The aim here is to find, among 8 crystals that contain germanium, one with a band gap of 4.3 eV to within 0.1 eV. Each candidate gets its own PBE0 calculation in VASP, one after the other. The crystal structures were relaxed beforehand with PBEsol. Each candidate's mean atomic mass is known in advance, and the list is below.

| candidate | structure | mean atomic mass (u) |
|---|---|---|
| Si5Ge6Sn | P3m1 | 57.9 |
| Si3Ge | R3m | 39.2 |
| Si5Ge3 | Cm | 44.8 |
| GeS2 | P3_221 | 45.6 |
| Ti4Ni4SiGe3 | P-43m | 56.0 |
| Si2GeSnO8 | C2 | 31.3 |
| RbGeI2Br | Cm | 98.4 |
| GeO2 | rutile | 34.9 |

For crystals that contain germanium, past results suggest that a smaller band gap usually comes with a higher mean atomic mass. We pick candidates with that in mind.

Starting with Ti4Ni4SiGe3, we get a band gap of 1.6 eV.

Since we fell short, the next candidate is GeO2, whose mean atomic mass is lower at 34.9 u. It comes out at 4.3 eV.

That matches the target of 4.3 eV, so this crystal is our answer and the search is done.